At which pressure does the lattice parameter b of Cs2ZnPbBr6 (Pmm2) reach 9.8351 Å, within 0.0100 Å? Calculations with LDA in the unnamed code answer this. Results can be obtained at 0, 1, 2 and 3 GPa only.

The search begins at 1 GPa, which gives 9.9728 Å.

So far the value is too high. It is known that pressure usually shortens the lattice parameters. This points to 3 GPa as the next setting. The result is 9.8407 Å.

This meets the target of 9.8351 Å. The search took two runs.